### Finding the biaxial strain in the (0001) plane that gives Ge3C (P3m1) a chosen density

The task here is to find the biaxial strain in the (0001) plane at which the density of Ge3C (P3m1) comes to 5.325 g/cm³, within 0.010 g/cm³. We answer it by calculation with PBE in VASP. Only a discrete set of settings can be examined here, namely -1.6, -0.8, 0, +0.8 and +1.6 %.

Starting at 0 %, we find 5.392 g/cm³. It helps here to recall that stretching a crystal usually lowers its density. The value obtained so far is too high, so the next run uses +1.6 %, on the side this indicates, and yields 5.250 g/cm³. A straight line through the last two points meets the target at about +0.75 %. The nearest available setting, +0.8 %, yields 5.321 g/cm³. This lies within the tolerance of the target, so the search ends after three runs.